This section searches 11 crystals that contain yttrium for an elastic constant C33 of 65 GPa ± 10 GPa. Calculations use PBEsol in VASP 6.6.1, one candidate at a time.

Table: volume per atom per candidate, from earlier calculations.

```
candidate,structure,volume per atom (Å³)
YAsO3,R3m,17.15
Y2AlN3,I4/mmm,12.78
LiYO2,I4_1/amd,12.54
YAl3O6,R-3,10.94
YZn5,P6/mmm,16.25
LuYV2O8,I-4,11.43
LaYO3,P3m1,14.62
Y3InN4,R-3m,13.84
RbYS2,R-3m,26.42
Y2ScAlN4,P-42m,14.87
YTaGe2O8,I-4m2,11.84
```

The choice of the next candidate follows a trend seen in earlier results for crystals that contain yttrium: a larger volume per atom mostly comes with a lower elastic constant C33. Candidate 1: YAl3O6, result 320 GPa. This is too high, so a crystal with a larger volume per atom is next: YAsO3, with 17.15 Å³. It gives 63 GPa. This is the crystal being searched for, and the search ends.